We are looking for a crystal among 12 sulfur vacancies in crystals that contain sulfur with a defect formation energy of 3.04 eV, give or take 0.10 eV. Each candidate is calculated in turn with rVV10 in the unnamed plane-wave code.

The table below lists the maximum shift of a host atom for each candidate, as found in earlier calculations.

<table>
<tr><th>candidate</th><th>crystal structure</th><th>defect</th><th>max. shift of a host atom (Å)</th></tr>
<tr><td>GaInSeS</td><td>P-6m2</td><td>S vacancy, cell of 31 atoms</td><td>0.24</td></tr>
<tr><td>WMoSe2S2</td><td>Pm</td><td>S vacancy (site 2 of 4), cell of 23 atoms</td><td>0.08</td></tr>
<tr><td>PbSnS2</td><td>Amm2</td><td>S vacancy (5-fold site), cell of 23 atoms</td><td>0.44</td></tr>
<tr><td>Al4TeSeS2</td><td>P3m1</td><td>S vacancy (site 2 of 2), cell of 71 atoms</td><td>0.15</td></tr>
<tr><td>Mo2SeS3</td><td>Pm</td><td>S vacancy (site 1 of 3), cell of 35 atoms</td><td>0.09</td></tr>
<tr><td>GaNiS2Br2</td><td>Pmm2</td><td>S vacancy (site 2 of 2), cell of 23 atoms</td><td>0.29</td></tr>
<tr><td>TaS2</td><td>R3m</td><td>S vacancy (site 2 of 4), cell of 23 atoms</td><td>0.49</td></tr>
<tr><td>PdSeS</td><td>P2_1/c</td><td>S vacancy, cell of 23 atoms</td><td>0.37</td></tr>
<tr><td>W3MoS8</td><td>P-6m2</td><td>S vacancy (site 2 of 4), cell of 47 atoms</td><td>0.06</td></tr>
<tr><td>Nb2Sn2SeS7</td><td>P3m1</td><td>S vacancy (site 6 of 7), cell of 35 atoms</td><td>0.43</td></tr>
<tr><td>TaWSeS3</td><td>P3m1</td><td>S vacancy (site 2 of 6), cell of 35 atoms</td><td>0.08</td></tr>
<tr><td>W2Mo2TeS7</td><td>Cm</td><td>S vacancy (site 2 of 7), cell of 23 atoms</td><td>0.04</td></tr>
</table>

Among sulfur vacancies in crystals that contain sulfur, a larger maximum shift of a host atom has mostly gone together with a lower defect formation energy in earlier results, which helps guide the choice here.

First up is the S vacancy in PbSnS2, with a defect formation energy of 2.23 eV. Too low, so the next candidate should have a smaller maximum shift of a host atom. We take the S vacancy in GaNiS2Br2 (0.29 Å) and get 0.94 eV. The S vacancy in GaNiS2Br2 does not follow the rule of thumb: its result moved away from the target. So the maximum shift of a host atom is not everything, and we continue. To bring the value up, we choose a crystal with a smaller maximum shift of a host atom, namely the S vacancy in W2Mo2TeS7 (0.04 Å). The result is 3.26 eV. A straight line through the last two results puts the target at a maximum shift of a host atom of about 0.06 Å. Of the candidates left, the S vacancy in W3MoS8 comes nearest (0.06 Å), and it gives 3.25 eV. Too high, so the next candidate should have a larger maximum shift of a host atom. We take the S vacancy in Mo2SeS3 (0.09 Å) and get 3.09 eV. The result falls inside the tolerance, so this crystal is the one we were after.